Goal: among 11 crystals of space group P-3m1 that contain tellurium, find one with a density of states near the Fermi level of 0.201 states/eV per atom within 0.010 states/eV per atom. The density of states near the Fermi level is computed with r2SCAN+rVV10 in VASP for one candidate after another. For each candidate, the mean nearest-neighbour distance is known from earlier calculations:

| candidate | mean nearest-neighbour distance (Å) |
|---|---|
| AlAuTe2 | 2.8737 |
| Ga2Ge2Te5 | 2.8140 |
| GaAuTe2 | 2.9008 |
| TiTaTe4 | 2.7814 |
| SnTeSe | 2.8699 |
| Ga2Pb2Te5 | 2.9689 |
| TiSnTe4 | 2.8629 |
| In2Ge2Te5 | 2.8788 |
| Ge2Sb2Te5 | 2.9756 |
| Ga2Fe2Te5 | 2.6559 |
| Cd3Te2Se | 2.9447 |

Earlier results for crystals of space group P-3m1 that contain tellurium show that those with a larger mean nearest-neighbour distance mostly have a lower density of states near the Fermi level. This relation guides the choice among the candidates.

For Ga2Ge2Te5, the first candidate, I get 0.320 states/eV per atom.

The value lies above the target, which points to a larger mean nearest-neighbour distance. The next candidate is In2Ge2Te5, with 2.8788 Å, and it yields 0.224 states/eV per atom.

A straight line through the last two results puts the target at a mean nearest-neighbour distance of about 2.8943 Å. Of the remaining candidates, GaAuTe2 comes nearest (2.9008 Å), and it gives 0.419 states/eV per atom.

This is against the rule of thumb: GaAuTe2 lies further from the target than before. Other factors besides mean nearest-neighbour distance play a part, so I keep searching. Since the result is above the target, I picked a crystal with a larger mean nearest-neighbour distance: Ga2Pb2Te5, at 2.9689 Å. It gives 0.202 states/eV per atom.

This crystal meets the criterion, so I stopped after four runs.